Selection among crystals of space group I-4 by effective electron mass

One of 14 crystals of space group I-4 is to be identified whose effective electron mass comes to 0.7 mₑ, within 0.1 mₑ. The candidates are calculated in turn with PBEsol in VASP. From earlier calculations, the minimum direct gap of the candidates is as follows.

\begin{tabular}{lr}
\hline
candidate & minimum direct gap (eV) \\
\hline
BaCaWMoO8 & 3.73 \\
TlAsO4 & 2.05 \\
LiH2N & 3.44 \\
LiAgB2Te4 & 1.34 \\
GaInHgTe4 & 0.59 \\
ZnBeGe2N4 & 2.40 \\
AlGaAg2Se4 & 0.65 \\
SiGeS4 & 2.57 \\
NbSbS4 & 0.63 \\
SiGeSn2O8 & 1.61 \\
Li3InH8N4 & 1.22 \\
AlInHgTe4 & 0.96 \\
In5AsP4 & 0.37 \\
Cd4HgTe5 & 0.35 \\
\hline
\end{tabular}

Earlier results for crystals of space group I-4 show that those with a larger minimum direct gap mostly have a larger effective electron mass. This guides the choice of the next candidate.

The first candidate is BaCaWMoO8, whose effective electron mass comes out as 2.3 mₑ.

The value lies above the target. Choosing a smaller minimum direct gap, the next candidate is AlInHgTe4 at 0.96 eV, giving 0.1 mₑ.

A straight line through the two latest results reaches the target at a minimum direct gap near 1.72 eV. With 1.61 eV, SiGeSn2O8 is the nearest remaining candidate and gives 0.2 mₑ.

Since the value is too low, the search moves to a larger minimum direct gap and takes SiGeS4 (2.57 eV), which yields 0.8 mₑ.

The crystal sought has thereby been found, after four runs in total.